Target: a strain normal to the plane of 1.6 % for Ni3Cu3Sn2 (Amm2), with a tolerance of 0.2 %. We vary the biaxial strain in the (100) plane and calculate each case with PBE in VASP 6.6.1. The settings we can actually compute are -2.4, -1.2, +1.2 and +2.4 %, and no others.

Starting from +1.2 %, we obtain −1.0 %. The current value is too low, and a crystal that is stretched in a plane usually gets thinner across it. So the next run uses −2.4 %. The result is 2.2 %. Drawing a line through the last two points puts the target near −1.7 %. We take −1.2 %, the closest option, and get 1.1 %. Between −2.4 % and −1.2 %, which are neighbours, the result passes through 1.6 %. Still, neither run is within the tolerance. We report −1.2 % as the closest, at 1.1 %. A straight line between the two points gives about −1.7 % for the target.